# Which of the crystals with the spinel structure that contain sulfur has the wanted minimum optical phonon frequency

Which of 8 crystals with the spinel structure that contain sulfur gives a minimum optical phonon frequency of 21 cm⁻¹? We accept results within 3 cm⁻¹. Calculations use PBEsol in VASP 6.6.1, one candidate at a time.

We already have mean nearest-neighbour distances for all candidates from earlier calculations. They are listed below.

| candidate | mean nearest-neighbour distance (Å) |
|---|---|
| Al2CdS4 | 2.43 |
| MgCr2S4 | 2.39 |
| Y2MgS4 | 2.55 |
| In2CdS4 | 2.55 |
| Mg2SiS4 | 2.27 |
| La2CdS4 | 2.67 |
| MgAl2S4 | 2.41 |
| ZnAl2S4 | 2.34 |

Earlier results for crystals with the spinel structure that contain sulfur show a trend. Those with a larger mean nearest-neighbour distance mostly have a lower minimum optical phonon frequency. We use this to guide the choice. We start with MgAl2S4. The result is 129 cm⁻¹. Since the value is too high, we look for a larger mean nearest-neighbour distance. La2CdS4 has 2.67 Å. It gives 20 cm⁻¹. This is the crystal the search was after. It took two runs to find it.